**A step-by-step screen of crystals that contain molybdenum for a wanted formation energy**

This search asks which of 12 crystals that contain molybdenum reaches a formation energy of -0.1727 eV/atom, with a tolerance of 0.0200 eV/atom. The calculations use OFR2 in VASP and treat the candidates one by one. Earlier calculations have already provided the mean nearest-neighbour distance for every candidate, as shown in the table below.

```
candidate,structure,mean nearest-neighbour distance (Å)
Pd5Mo,P-62m,2.723
Mo2AsN,Pmm2,2.323
Nb2Cr3Mo,R-3m,2.609
Pt5Mo,P-62m,2.747
NbCrMo,Imma,2.642
Mo2AsP,Pmm2,2.484
Al4CuMo,I4/mmm,2.573
VMo7C4,P3m1,2.084
V2FeMo,Heusler,2.547
HfMoSi,Ima2,2.596
Nb2CrMo3,R-3m,2.678
Nb7Mo,I4/mmm,2.813
```

To choose among the candidates, we rely on earlier results for crystals that contain molybdenum. In those, a larger mean nearest-neighbour distance has mostly been accompanied by a higher formation energy.

For Mo2AsP, the first candidate, the result is -0.4585 eV/atom. To bring the value up toward the target, we pick a crystal with a larger mean nearest-neighbour distance, namely Pt5Mo with 2.747 Å. It yields -0.1800 eV/atom. That is close enough to -0.1727 eV/atom, which makes this crystal the one we wanted. We needed two runs to find it.